### Searching crystals of space group Amm2 for a target mean nearest-neighbour distance

Below, 12 crystals of space group Amm2 are examined one at a time until one has a mean nearest-neighbour distance within 0.030 Å of 2.497 Å. Each mean nearest-neighbour distance is calculated with PBE in VASP. The table below gives the mean atomic mass of every candidate, which is known beforehand.

\begin{tabular}{lr}
\hline
candidate & mean atomic mass (u) \\
\hline
Be3CoO4 & 18.7 \\
CsRbPdBiAs & 121.7 \\
MgCd2HgSe4 & 95.7 \\
Ti3Pd2PtGe3 & 85.5 \\
HfCoSi4 & 58.3 \\
Ni5CuSb2 & 75.1 \\
ZrTi3Si8 & 38.3 \\
YbScSi2 & 68.5 \\
Si15C & 27.1 \\
KScZr2O6 & 36.2 \\
Mg2ZnGeO4 & 31.3 \\
BaZr2SnO6 & 53.4 \\
\hline
\end{tabular}

We rely on a trend seen in earlier results for crystals of space group Amm2. Those with a higher mean atomic mass mostly have a larger mean nearest-neighbour distance. Starting with BaZr2SnO6, we obtain 2.150 Å. Since the value falls short of the target, Ti3Pd2PtGe3 was taken next because of its higher mean atomic mass of 85.5 u. The result is 2.575 Å. Drawing a straight line through the last two results, we expect the target near a mean atomic mass of 79.6 u. Ni5CuSb2, with 75.1 u, is the nearest remaining candidate and gives 2.573 Å. Since the result exceeds the target, the next choice is YbScSi2, whose mean atomic mass of 68.5 u is lower. It yields 2.655 Å. The rule of thumb fails for YbScSi2, whose result lies further from the target. So the mean atomic mass is not the only thing that counts. We continue the search. Since the result exceeds the target, the next choice is HfCoSi4, whose mean atomic mass of 58.3 u is lower. It yields 2.467 Å. That matches the target of 2.497 Å, so this crystal is the one sought.